At which share of Li replaced by Ni does the lattice parameter a of Li2TiCoO4 (C2/m) reach 9.95 Å, within 0.01 Å? We answer this with PET-OMat-S calculations in UPET 0.3.1. We can only run the calculation at 0, 8.33, 12.5 and 25 %. No other settings are available.

Our first calculation is at 8.33 %. It yields 9.89 Å.

We are below the target. To find the direction, we also run at 25 %. This gives 9.95 Å.

It is within the tolerance. So two runs were enough to reach the target.